The task is to find which of 13 crystals that contain aluminium has a minimum direct gap of 5.1 eV, within 0.1 eV. For this, the minimum direct gap of one candidate after another is calculated with PBEsol, using CP2K. Before these calculations, the crystal structures had been relaxed with r2SCAN. Each candidate has a known mean atomic mass, and these values are listed in the following table.

```
candidate             mean atomic mass (u)
Al2Ga2SiO8 (C2/m)                     26.9
LaAlO3 (R-3c)                         42.8
SrTiAl2O6 (R32)                       28.5
AlIn3O6 (R-3)                         46.7
ScAlO3 (R3m)                          24.0
Al2SiO5 (Pnnm)                        20.3
BaHfAl2O6 (I-42m)                     46.6
Al3In5N8 (C2/m)                       47.9
Li4AlGa3O8 (P1)                       24.5
LaAl2InO6 (R32)                       40.4
AlAgSeS (I2_12_12_1)                  61.5
LaAl2BiO6 (Imm2)                      49.8
Al2In3N5 (R3m)                        46.8
```

From earlier results it is known that, for crystals that contain aluminium, the minimum direct gap is mostly smaller when the mean atomic mass is higher. This rule, which is limited to crystals that contain aluminium, is followed here. The search is started with SrTiAl2O6. Its minimum direct gap comes out as 2.0 eV. The result lies below the target. For this reason Al2SiO5 is taken next, as its mean atomic mass is lower (20.3 u). A value of 5.1 eV is obtained. Since the result is close enough to the target, 5.1 eV, this crystal is taken as the answer.